Goal: find the pressure at which the band gap of Al2O3 (R-3c) reaches 6.82 eV, within 0.04 eV. Calculations with PBE in FLEUR are used to answer this. Before these calculations, all crystal structures had been relaxed with PBEsol. We can run at 0, 5, 10, 15 and 20 GPa, with nothing in between.

The search starts at 10 GPa, which gives 6.60 eV. That is too low, and one run does not show which way to move, so a second run goes at 20 GPa. It gives 7.01 eV. A straight line through the last two runs reaches the target near 15.4 GPa. The nearest available setting is 15 GPa, which gives 6.81 eV. That is within tolerance, so the search stops here.